### Search among films that contain germanium for a target work function

Among 10 films that contain germanium, we look for one with a work function of 4.719 eV within 0.020 eV. The work function is calculated for one candidate at a time with PBE in VASP. The mean nearest-neighbour distance of each candidate is known from earlier calculations. The values are listed below.

\begin{tabular}{lrrr}
\hline
candidate & crystal structure & film & mean nearest-neighbour distance (Å) \\
\hline
Ni2Pd2Si2GeSn(010) & – & 12 Å, Sn at the surface & 2.4110 \\
NiGe(010) & Pnma & 5.2 Å & 2.3321 \\
MnGe(001) & P2\_13 & 4.8 Å & 2.4669 \\
TiTa2Si4Ge2(001) & C222 & 13.4 Å & 2.5943 \\
GeSn2Pb(11-20) & P3m1 & 9.2 Å & 2.7633 \\
W3Si5Ge(010) & Fmm2 & 20.7 Å & 2.5744 \\
AlPt2Ge3(100) & – & 12 Å, Al at the surface & 2.4783 \\
NiPdGe(100) & P4/nmm & 5.5 Å & 2.4113 \\
GePb(110) & zinc blende & 9.1 Å & 2.7851 \\
NiRuSiGe(001) & P2\_1 & 4.8 Å & 2.3326 \\
\hline
\end{tabular}

We rely on a trend found in earlier results for films that contain germanium. A larger mean nearest-neighbour distance there mostly comes with a smaller work function. This trend informs which candidate to try.

1. For W3Si5Ge(010), the first candidate, the work function is 4.333 eV.
2. Too low a result calls for a smaller mean nearest-neighbour distance. The candidate NiRuSiGe(001), at 2.3326 Å, gives 4.783 eV.
3. Since the value is too high, Ni2Pd2Si2GeSn(010) is taken next for its larger mean nearest-neighbour distance of 2.4110 Å. The result is 4.377 eV.

By the search rule and the results so far, the wanted crystal should have a mean nearest-neighbour distance from 2.3326 Å to 2.4110 Å. Among the untried candidates, none has a mean nearest-neighbour distance in this range. The search therefore ends here. The closest result is 4.783 eV, obtained for NiRuSiGe(001).